Finding the biaxial strain in its plane that gives ReMoS4 (single layer) a target density of states near the Fermi level

At which biaxial strain in its plane does the density of states near the Fermi level of ReMoS4 (single layer) reach 0.51 states/eV per atom, within 0.01 states/eV per atom? Answered by LDA calculations in the unnamed code. The settings are limited to 0, +1, +2 and +3 %.

Beginning at 0 %: 0.48 states/eV per atom. Value too low at the extreme setting of the first run. That leaves settings on one side only. Next: +2 %, giving 0.54 states/eV per atom. A straight line through the last two runs reaches the target near +1.0 %. The nearest available setting is +1 %, which gives 0.51 states/eV per atom. This lies within tolerance. No further runs are needed.